Selecting among crystals that contain vanadium by net spin moment per atom

Which of 10 crystals that contain vanadium has a net spin moment per atom of 0.43 μB, within 0.01 μB? To answer this, the candidates are calculated one at a time with PBE in SIESTA 5.4.2.

Below, the density of states near the Fermi level of each candidate is given. All values stem from earlier calculations.

| candidate | DOS within 0.2 eV of the Fermi level (states/eV per atom) |
|---|---|
| HfTiNbVN4 (P2/m) | 0.470 |
| Sr2TiVO6 (P4/mmm) | 0.234 |
| La2VCrO6 (P4/mmm) | 0.314 |
| VCdSO2 (P4/mmm) | 0.279 |
| NbVO4 (I-4m2) | 0.523 |
| SrVCdO4 (I4mm) | 0.338 |
| VO2 (fluorite) | 0.673 |
| VInO3 (R32) | 0.477 |
| VBiO3 (R3m) | 0.582 |
| VMnP2 (P-3m1) | 0.702 |

For crystals that contain vanadium, a higher density of states near the Fermi level mostly goes with a larger net spin moment per atom. The search uses this as a guide.

1. The search begins with VCdSO2, which gives 0.17 μB.
2. This lies below the target. A crystal with a higher density of states near the Fermi level is tried next: VBiO3, at 0.582 states/eV per atom. The result is 0.40 μB.
3. A straight line through the last two results puts the target at a density of states near the Fermi level of about 0.622 states/eV per atom. Of the candidates left, VO2 comes nearest, at 0.673 states/eV per atom. It gives 0.33 μB.
4. This is further from the target than before, although the rule of thumb said otherwise. The case of VO2 shows that the density of states near the Fermi level is not all that counts. The search goes on. Since the value is too low, we move to a higher density of states near the Fermi level. The candidate is VMnP2 (0.702 states/eV per atom), which gives 0.43 μB.

The value is close enough to 0.43 μB. This crystal is therefore the answer.